The question is which of 10 crystals of space group R3m has an effective electron mass of 0.22 mₑ, within 0.02 mₑ. I calculate the effective electron mass for one candidate at a time with r2SCAN+D3(BJ) in GPAW 26.7.0. All structures used here had first been relaxed with PBE+D3(BJ). For each candidate the band gap is available from earlier calculations and is listed here.

| candidate | band gap (eV) |
|---|---|
| AlInPCl | 0.7 |
| HgPbS2 | 0.7 |
| HgPbTe2 | 0.4 |
| GaS | 1.8 |
| LiBiNF | 1.7 |
| HgPbSe2 | 0.7 |
| LiAsNF | 1.8 |
| ZnSiN2 | 1.1 |
| AlAgPCl | 0.4 |
| BiSbTeSe2 | 0.6 |

Guide for the search: among crystals of space group R3m, earlier results show that a larger band gap mostly comes with a larger effective electron mass.

Run 1: GaS, with an effective electron mass of 0.43 mₑ. Since the result exceeds the target, I choose ZnSiN2, with a smaller band gap of 1.1 eV. It yields 0.25 mₑ. The value is above the target. I move to AlInPCl, whose band gap is smaller (0.7 eV), and obtain 0.37 mₑ. With AlInPCl, the value moved away from the target. This shows that the band gap is not the only thing that counts. I continue. With the result above the target, I go to a smaller band gap and calculate AlAgPCl (0.4 eV). It gives 0.23 mₑ. The result is close enough to 0.22 mₑ, so this crystal is my answer.